To see where the shortest interatomic distance of PtSe2 (CdI2 type) comes to 2.351 Å within 0.010 Å, I varied the pressure and calculated each case with PBE+D3(BJ) in the unnamed plane-wave code. I can't choose the setting freely. The runs can be done at -2, 0, 1.5, 75 and 100 GPa and at no other values.

I began with 100 GPa, which gave 2.317 Å. The last result was too low, and since pressure usually brings the atoms closer together, 1.5 GPa was the sensible next setting. That run gave 2.520 Å. From a linear estimate based on the last two results, the target should lie near 83.5 GPa. I ran the closest available setting, 75 GPa, and got 2.348 Å. Close enough to the target, so I stopped here.